Calculations with PBEsol in VASP 6.6.1 are used to determine the thickness of a film with (001) faces at which the mean nearest-neighbour distance of CoPt (C2/m) equals 2.503 Å, within 0.002 Å. The settings at which a calculation may be performed are restricted to 4.4, 8.8, 13.3 and 17.7 Å.

At 13.3 Å, the calculation yields 2.537 Å. A value above the target is obtained, and a second point is needed to see the trend. At 8.8 Å, the result is 2.530 Å. A further step in the same direction is needed. At 4.4 Å, the calculation gives 2.504 Å. The result agrees with the target within the tolerance, so the search is stopped after three runs.